# Share of Se replaced by S as a means of setting the mean nearest-neighbour distance of GeSnSe4 (single layer)

This study seeks the share of Se replaced by S that brings the mean nearest-neighbour distance of GeSnSe4 (single layer) to 2.457 Å, within 0.004 Å, by means of PBEsol calculations with VASP. The available runs are restricted to settings of 0, 25, 62.5, 87.5 and 100 %.

At 0 %, the first result is 2.593 Å.
A result that is too high at the outermost setting leaves only one direction open. The subsequent run therefore used 62.5 %, for which the value was 2.483 Å.
A straight line through the last two runs reaches the target at approximately 77 %. The nearest available setting, 87.5 %, gives 2.457 Å.
The value thus meets the target of 2.457 Å within the stated tolerance, and the search ends here after three runs.